We look for the pressure that brings the lattice parameter a of LiAl (Fd-3m) to 6.191 Å, within 0.030 Å, using LDA calculations in SIESTA 5.4.2. The accessible settings are limited to 0, 5, 10, 15 and 20 GPa.

The first run, at 0 GPa, gives 6.259 Å. 5 GPa is chosen next, because the value is too high and pressure usually shortens the lattice parameters. It gives 6.095 Å. Result: no setting qualifies. The neighbours 0 GPa and 5 GPa bracket 6.191 Å without reaching the tolerance. 0 GPa is nearer, with 6.259 Å. On a straight line between them, 6.191 Å is reached at about 2.1 GPa.